For Li2HCl (R-3m), the biaxial strain in the (0001) plane is sought at which a minimum direct gap of 3.705 eV is obtained, with a tolerance of 0.008 eV. All runs were carried out with LDA in FLEUR. All calculations were performed on structures previously relaxed with PBEsol. The settings accessible to the calculations are restricted to 0, +1, +2 and +3 %.

At +1 %, a value of 3.755 eV is obtained. The result exceeds the target. The direction of change cannot be inferred from one run alone, so a second run is made at +2 %. It gives 3.719 eV.

Since the last step was in the right direction but insufficient, the setting is moved on to +3 %, giving 3.681 eV. Neither +2 % nor +3 % gives a result within the tolerance of the target, although these neighbouring settings bracket 3.705 eV. The closest result is that of +2 %, 3.719 eV. By linear interpolation, the target would be reached at about +2.4 %.